### A screen of crystals of three elements for a chosen maximum zone-centre phonon frequency without LO shift

Which of 12 crystals of three elements has a maximum zone-centre phonon frequency without LO shift of 964.8 cm⁻¹, within 30.0 cm⁻¹? To answer this, we run PET-OMat-S calculations in UPET, one candidate at a time. The following table shows the bulk modulus of the candidates, which earlier calculations provide.

<table>
<tr><th>candidate</th><th>structure</th><th>bulk modulus (GPa)</th></tr>
<tr><td>Al5B2N7</td><td>R3m</td><td>214</td></tr>
<tr><td>ZnGeN2</td><td>R3m</td><td>142</td></tr>
<tr><td>Zr6GeBi2</td><td>P-62m</td><td>100</td></tr>
<tr><td>CoCuAg</td><td>Imm2</td><td>124</td></tr>
<tr><td>RbTaBr3</td><td>P6_3/mmc</td><td>16</td></tr>
<tr><td>Co3NiSn4</td><td>R3</td><td>116</td></tr>
<tr><td>TiAl4Mo</td><td>P2/m</td><td>119</td></tr>
<tr><td>W2MoO9</td><td>P-3m1</td><td>210</td></tr>
<tr><td>Nb2PbC</td><td>P6_3/mmc</td><td>131</td></tr>
<tr><td>WMoSi4</td><td>Pmmn</td><td>209</td></tr>
<tr><td>HgPdSi2</td><td>Cmcm</td><td>87</td></tr>
<tr><td>Hf3Ni4Si</td><td>Pm</td><td>154</td></tr>
</table>

The choice follows a trend from earlier results. In crystals of three elements, the maximum zone-centre phonon frequency without LO shift is mostly higher when the bulk modulus is higher.

The search opens with Nb2PbC, which gives 596.7 cm⁻¹. With the result below the target, we turn to a higher bulk modulus. The candidate WMoSi4 has a bulk modulus of 209 GPa and gives 445.3 cm⁻¹. The result for WMoSi4 moves away from the target, against the rule of thumb, so the bulk modulus is not all that counts. We continue the search. Since the last value is too low, the next candidate is Al5B2N7, with a higher bulk modulus of 214 GPa. We obtain 1116.8 cm⁻¹. Since the last value is too high, the next candidate is W2MoO9, with a lower bulk modulus of 210 GPa. We obtain 981.2 cm⁻¹. The result falls within the tolerance, so this is the crystal the search is after.